Finding the thickness of a film with (100) faces that gives GaCuO2 (Pna2_1) a chosen surface energy

At what thickness of a film with (100) faces does the surface energy of GaCuO2 (Pna2_1) reach 0.795 J/m², to within 0.001 J/m²? We answer this with calculations using PBEsol in the unnamed code. We can carry out runs at 5.3, 8, 10.7 and 13.3 Å and at no other settings.

Our first calculation is made at 13.3 Å. It gives 0.797 J/m².

An extreme setting was used first, and it produced a value above what we want. The search can only go one way from there. The next run, with 8 Å, gives 0.761 J/m².

The target is caught between 8 Å and 13.3 Å. A run at 10.7 Å, in between, gives 0.795 J/m².

This is within the tolerance, and the search ends here after three runs.